This section describes a search for the biaxial strain in the (11-20) plane that brings the volume per atom of ZrHfC2 (R-3m) to 12.61 Å³, with a tolerance of 0.02 Å³. All runs use PBEsol in VASP 6.6.1. The available settings are limited to 0, +0.8, +1.6 and +2.4 %, and no runs are possible at other values.

The first run is made at +2.4 % and gives 12.92 Å³. The value obtained so far is too high. Since stretching a crystal usually gives it more volume, the next run is made with +0.8 %, which gives 12.62 Å³. The search therefore ends, the target of 12.61 Å³ having been reached within the tolerance after two runs.